Among 13 zirconium vacancies, we looked for one with a defect formation energy of 14.84 eV, allowing 0.50 eV, and evaluated the candidates one by one with SevenNet-0 in SevenNet.

From earlier calculations, the candidates have the following values of outward shift of the neighbours.

<table>
<tr><th>candidate</th><th>crystal structure</th><th>defect</th><th>mean outward shift of neighbours (Å)</th></tr>
<tr><td>ZrRu2</td><td>P6_3/mmc</td><td>Zr vacancy, cell of 35 atoms</td><td>−0.026</td></tr>
<tr><td>ZrTiC2</td><td>R-3m</td><td>Zr vacancy, cell of 27 atoms</td><td>0.081</td></tr>
<tr><td>ZrTi2N3</td><td>P-3m1</td><td>Zr vacancy, cell of 23 atoms</td><td>0.035</td></tr>
<tr><td>Sr2ZrHfO6</td><td>Pmna</td><td>Zr vacancy, cell of 39 atoms</td><td>0.037</td></tr>
<tr><td>Zr3CN</td><td>R3c</td><td>Zr vacancy, cell of 29 atoms</td><td>0.163</td></tr>
<tr><td>Zr2N</td><td>P4_2/mnm</td><td>Zr vacancy, cell of 23 atoms</td><td>0.162</td></tr>
<tr><td>ZrSi2</td><td>Cmcm</td><td>Zr vacancy, cell of 53 atoms</td><td>−0.171</td></tr>
<tr><td>ZrTiN2</td><td>P4/mmm</td><td>Zr vacancy, +1.5% biaxial strain in the (001) plane, cell of 31 atoms</td><td>0.025</td></tr>
<tr><td>Zr3NbO8</td><td>Pmm2</td><td>Zr vacancy (site 1 of 2), cell of 23 atoms</td><td>0.184</td></tr>
<tr><td>ZrHfO4</td><td>I4_1/a</td><td>Zr vacancy, cell of 23 atoms</td><td>0.290</td></tr>
<tr><td>Zr3SiO8</td><td>Cmmm</td><td>Zr vacancy (site 1 of 2), cell of 23 atoms</td><td>0.165</td></tr>
<tr><td>ZrHf3N4</td><td>Cmmm</td><td>Zr vacancy, +0.75% biaxial strain in the (001) plane, cell of 31 atoms</td><td>0.042</td></tr>
<tr><td>ZrN</td><td>I4/mmm</td><td>Zr vacancy, −3% biaxial strain in the (001) plane, cell of 31 atoms</td><td>0.052</td></tr>
</table>

Among zirconium vacancies, a larger outward shift of the neighbours has mostly gone with a higher defect formation energy in earlier results, and this guides which candidate to try.

For the Zr vacancy in Zr3SiO8, the first candidate, the defect formation energy is 13.72 eV. The result is under the target, so the next choice was the Zr vacancy in Zr3NbO8, with its larger outward shift of the neighbours of 0.184 Å. It gives 8.49 eV. Against the rule of thumb, the Zr vacancy in Zr3NbO8 took the value further from the target, which shows that the outward shift of the neighbours alone does not decide the outcome. The search went on. Since the result is too low, we chose the Zr vacancy in ZrHfO4, whose outward shift of the neighbours is larger at 0.290 Å, and obtained 15.16 eV. This lies within the tolerance around the target of 14.84 eV, so this crystal is the one sought, found after three runs.